**Searching among crystals that contain yttrium for a chosen formation energy**

Here we search 11 crystals that contain yttrium for a formation energy of −1.84 eV/atom, allowing 0.10 eV/atom. The calculations use LDA in GPAW 26.7.0 and treat one candidate at a time. The table below summarizes the volume per atom of each candidate, taken from earlier calculations.

```
candidate	structure	volume per atom (Å³)
YAu2Sn	Heusler	20.222
YMnO3	P6_3/mmc	11.840
Y4P3S	Pm-3m	21.010
YTaO4	I-4m2	14.126
Y2BrNF2	P-6m2	16.596
LaY5Nb2O14	C2/m	12.634
YTaN2	P6_3/mmc	11.523
YAlO3	R-3c	9.789
YInAg2Te4	P222_1	32.830
LaYGa2O6	I-42m	11.135
Y4AsPS3	P-6m2	23.384
```

In earlier results for crystals that contain yttrium, crystals whose volume per atom is larger mostly have a formation energy that is higher. This gives us a reasonable order in which to try the candidates. We begin with YMnO3, which gives −2.87 eV/atom. This is too low, so we turn to a crystal with a larger volume per atom: Y2BrNF2, whose volume per atom is 16.596 Å³. It gives −3.03 eV/atom. The result for Y2BrNF2 moved away from the target, against the rule of thumb, so the volume per atom is not all that counts. We continue the search. Since the value is too low, the next candidate should have a larger volume per atom. We take Y4AsPS3, with 23.384 Å³, which gives −1.73 eV/atom. The last two results give a linear estimate. The target should lie at a volume per atom of about 22.810 Å³. Among those left, Y4P3S is closest at 21.010 Å³. It yields −1.93 eV/atom. With −1.93 eV/atom, Y4P3S meets the target of −1.84 eV/atom. In total, four runs were needed.